Which of 10 films that contain arsenic has an ionisation energy of 5.757 eV, to within 0.020 eV? To answer this, the ionisation energy is calculated with PBE0@PBE in GPAW for one candidate at a time. The structures used here are those obtained from a previous relaxation with r2SCAN.

Earlier calculations provide the band gap for every candidate, as given in the following table.

```
candidate,crystal structure,film,band gap (eV)
Al3SbAs2(110),–,"12 Å, Sb at the surface",1.71
AlIn2AsP2(010),Cm,8.2 Å,2.70
B3Sb2As(100),Imm2,7.2 Å,1.74
Ga3AlAs4(11-20),P3m1,4.0 Å,3.27
GaB2As3(100),Imm2,5.4 Å,1.22
Ga3As2P(100),I-4m2,4.0 Å,3.08
Al2GaAs3(11-20),P3m1,8.0 Å,2.46
In2AsP(11-20),P3m1,4.2 Å,3.25
Al2SbAs(11-20),R3m,10.5 Å,1.77
Al2BAsP2(100),Imm2,5.5 Å,1.59
```

Among films that contain arsenic, a larger band gap has in earlier results mostly gone together with a higher ionisation energy. The search draws on this tendency.

1. The first calculation, for Al3SbAs2(110), gives an ionisation energy of 5.451 eV.
2. To raise the result, the search moves to a larger band gap, selecting Al2GaAs3(11-20) (2.46 eV). The value obtained is 6.006 eV.
3. Being too high, this value points to a crystal with a smaller band gap. Al2SbAs(11-20), with 1.77 eV, is calculated next and gives 5.669 eV.

The search concluded without a result after three runs. Taken together with the guiding criterion, the computed values indicate a band gap between 1.77 eV and 2.46 eV for the sought crystal, but no untried candidate lies within that range. Of the crystals studied, Al2SbAs(11-20) came nearest, with 5.669 eV.